# Search among zirconium-doped crystals for a target maximum gap near the Fermi level

Sought is a crystal among 12 zirconium-doped crystals whose maximum gap near the Fermi level is 3.1 eV (within 0.1 eV). Candidates are calculated one after the other with r2SCAN, using the unnamed plane-wave code. Values of distance to the site's neighbours, known for each candidate from previous calculations, are summarised in the following table.

| candidate | crystal structure | defect | mean distance to neighbours (Å) |
|---|---|---|---|
| YScInN3 | P3m1 | Zr-doped, cell of 24 atoms | 2.29 |
| GaIn3O6 | R3 | Zr-doped, cell of 40 atoms | 2.13 |
| HfNF | half-Heusler | Zr-doped, cell of 48 atoms | 2.24 |
| Hf2CN4 | P-3m1 | Zr-doped, cell of 28 atoms | 2.12 |
| Sc3Zn2InO8 | Cm | Zr-doped, cell of 28 atoms | 2.03 |
| HfTiSe4 | – | Zr-doped, sheet, cell of 36 atoms | 2.68 |
| Ba3V2O8 | R-3m | Zr-doped, cell of 26 atoms | 1.95 |
| Ca2VO3 | C2/m | Zr-doped, cell of 48 atoms | 2.28 |
| V2O5 | Pmmn | Zr-doped, cell of 28 atoms | 2.07 |
| Nb2O5 | C2/c | Zr-doped, cell of 28 atoms | 2.10 |
| HfTi2Pt4Sb4 | I-42m | Zr-doped, cell of 44 atoms | 2.71 |
| SnS | Pnma | Zr-doped, cell of 32 atoms | 2.51 |

Previous calculations on zirconium-doped crystals mostly show a smaller maximum gap near the Fermi level for those with a larger distance to the site's neighbours. The search was guided accordingly.

For Zr-doped Ca2VO3, the first candidate, a maximum gap near the Fermi level of 0.4 eV is calculated. Too low a value is found, so the search moves to a smaller distance to the site's neighbours. For Zr-doped Ba3V2O8, with 1.95 Å, 3.1 eV is obtained. This crystal is therefore the one that was sought, and the search ends after two runs.